Which biaxial strain in the (0001) plane gives Co3Cu2 (P3m1) the mean nearest-neighbour distance we want

The question is at which biaxial strain in the (0001) plane the mean nearest-neighbour distance of Co3Cu2 (P3m1) reaches 2.4542 Å, within 0.0020 Å. I answer it with PET-OMat-S calculations in UPET. I can run the calculations at -2, -1, 0, +1 and +2 % and at no other settings.

At 0 %, the first run comes out at 2.4658 Å. So far the value comes out too high. I choose −1 % next because stretching a crystal usually moves its atoms apart, and it gives 2.4536 Å. That result is close enough to 2.4542 Å, and the search ends after two runs. Interpolating between the runs, exactly 2.4542 Å would come at about −0.95 %.